Here 12 crystals of space group P3m1 that contain selenium are searched for a band gap of 0.930 eV, within 0.100 eV. G0W0@LDA runs in ABINIT take them one after another. The crystal structures were relaxed beforehand with PBE. Already at hand is the mean atomic mass of every candidate:

| candidate | mean atomic mass (u) |
|---|---|
| NaBiTeSe | 109.6 |
| Zn3Se2S | 64.4 |
| ZnCdSeS | 72.2 |
| Mg3Se2S | 43.8 |
| NaBiSe2 | 97.5 |
| MgZrSeC | 51.6 |
| Cd3Se2S | 87.9 |
| Mg2SeS | 39.9 |
| Zn2SeS | 60.4 |
| Cd2SeS | 84.0 |
| Sr3SiSe | 74.0 |
| ZrCdSeC | 73.7 |

Earlier results for crystals of space group P3m1 that contain selenium show that a higher mean atomic mass mostly goes with a smaller band gap. This guides the choice. MgZrSeC comes first, with a band gap of 1.400 eV. Above target, so Zn3Se2S is chosen for its higher mean atomic mass of 64.4 u. It yields 1.815 eV. The result for Zn3Se2S moved away from the target, against the rule of thumb. Mean atomic mass is not all that counts. To bring the value down, the next candidate has a higher mean atomic mass: Cd2SeS (84.0 u). It returns 1.194 eV. A straight line through the last two results puts the target at a mean atomic mass of about 92.3 u. Closest among those left is Cd3Se2S (87.9 u), which gives 1.000 eV. With this result, the crystal sought is identified.